Goal: a substitution energy of 6.53 eV (tolerance 0.20 eV) among 10 bismuth-doped crystals. Method: HSE06 in the unnamed code, one candidate per run. For each candidate, the distance to the site's neighbours from earlier calculations is as follows.

```
candidate    crystal structure                      defect  mean distance to neighbours (Å)
TaC                  rock salt  Bi-doped, cell of 54 atoms                           2.3207
CuAgHgSiSe4                I-4  Bi-doped, cell of 32 atoms                           2.8485
TaGe2                   P6_222  Bi-doped, cell of 27 atoms                           2.8949
MoP                    WC type  Bi-doped, cell of 36 atoms                           2.6526
MgTe                       R3m  Bi-doped, cell of 42 atoms                           2.9086
BaZnPdSb2               P4/nmm  Bi-doped, cell of 30 atoms                           2.8343
Ti5Sn3                P6_3/mcm  Bi-doped, cell of 32 atoms                           2.9462
Ga2TeSe2                I4_1md  Bi-doped, cell of 30 atoms                           2.7150
Ta2VO6                P4_2/mnm  Bi-doped, cell of 36 atoms                           2.2687
Al                         fcc  Bi-doped, cell of 36 atoms                           3.0067
```

Earlier results for bismuth-doped crystals show that those with a larger distance to the site's neighbours mostly have a lower substitution energy. I use this to guide the choice.

1. I started with Bi-doped TaC and obtained 7.75 eV.
2. Since the value exceeds the target, I took Bi-doped MoP, whose distance to the site's neighbours is larger at 2.6526 Å. The result was 6.45 eV.

This crystal is the one I was looking for.